The density of FeOF (Pmn2_1) and the biaxial strain in the (001) plane needed to reach a given value

For FeOF (Pmn2_1), we look for the biaxial strain in the (001) plane that brings the density to 4.79 g/cm³, allowing a deviation of 0.01 g/cm³, and we do so by running PBEsol calculations in GPAW. In answering this, we are restricted to the settings at which a run can be made, namely -3.6, -2.4, -1.2 and 0 %.

The first run, at 0 %, gives 4.71 g/cm³.

So far the result is too low. Physics tells us that stretching a crystal usually lowers its density, and following that hint we move to -2.4 %, where the value comes out at 4.79 g/cm³. Since this is within the tolerance of the target, the search ends at this point.